This part of the work searches over strain along [100] under uniaxial stress for Hf2Ti6CN3 (C2/m) until its volume per atom matches 12.921 Å³ to within 0.010 Å³, using PBEsol calculations in VASP. For now, the set of settings we can run is limited to -4.5, -3, -1.5 and 0 %.

The first run, at -1.5 %, gives 12.955 Å³.
So far the result is too high. Since stretching a crystal usually gives it more volume, we moved to -3 % next, and that gave 12.880 Å³.
Between the neighbouring settings -3 % and -1.5 % lies the target of 12.921 Å³, and neither result lands within the tolerance. The nearest is -1.5 % at 12.955 Å³. For reference, a straight line through both results hits 12.921 Å³ at about -2.2 %.